# Which of the crystals of two elements has the shear modulus I need

I looked for a crystal among 14 crystals of two elements with a shear modulus of 46.2 GPa, give or take 3.0 GPa. Each candidate was calculated in turn with SevenNet-l3i5 in SevenNet. I collected the volume per atom of the candidates from earlier calculations in this table:

| candidate | structure | volume per atom (Å³) |
|---|---|---|
| PtPb2 | P31m | 27.203 |
| Ni7Au | P4/mmm | 11.734 |
| Fe3Sb | Cu3Au type | 13.634 |
| SiSn | NiAs type | 23.081 |
| Cd7Pd3 | Im-3m | 21.776 |
| SiGe9 | Imm2 | 23.375 |
| LuN | rock salt | 13.438 |
| Nb3Si | Pm-3n | 16.891 |
| PtP2 | C2/c | 17.483 |
| MgAg | CsCl type | 18.559 |
| Si7C | Pmm2 | 17.701 |
| CuAu3 | Cu3Au type | 16.662 |
| TiPt3 | Cu3Au type | 15.422 |
| Si11Ge3 | R3m | 21.102 |

For crystals of two elements, earlier results point to a pattern: a larger volume per atom usually comes with a lower shear modulus. That is what I went by here.

1. First candidate: SiGe9, with 29.5 GPa.
2. Too low. I moved to Si11Ge3, whose volume per atom is smaller at 21.102 Å³, and got 43.6 GPa.

That is close enough to 46.2 GPa, so the search ends with this crystal.